Goal: the biaxial strain in the (0001) plane at which the density of Ga3InS4 (P3m1) reaches 4.09 g/cm³, within 0.01 g/cm³. Calculations use r2SCAN+D3(BJ) in VASP. The available settings are -1, 0, +1 and +2 %. No others can be run.

The first run is at 0 %. It gives 4.15 g/cm³.

Stretching a crystal usually lowers its density. The value so far is too high. So +1 % is tried next. It gives 4.09 g/cm³.

This is close enough. The search is complete after two runs.